The aim here is to find the pressure at which Si5Ge (P3m1) attains a lattice parameter a of 3.817 Å, to within 0.003 Å. The answer comes from calculations with PET-MAD-S 1.6, run in UPET. Within this study, a crystal can be computed at 0, 1, 2, 3 and 4 GPa only.

A first calculation at 0 GPa yields 3.872 Å.
It is well established that pressure usually shortens the lattice parameters. As the current result was too high, the setting 1 GPa was the sensible next choice, and it returned 3.858 Å.
Drawing a straight line through the last two points places the target near 3.9 GPa. The run is made at 4 GPa, the nearest possible setting, and returns 3.818 Å.
With this result inside the tolerance, the search is complete after three runs.

Taken together, the runs described above are set out in the table that follows, in chronological order.

\begin{tabular}{lr}
\hline
pressure (GPa) & a (Å) \\
\hline
0 & 3.872 \\
1 & 3.858 \\
4 & 3.818 \\
\hline
\end{tabular}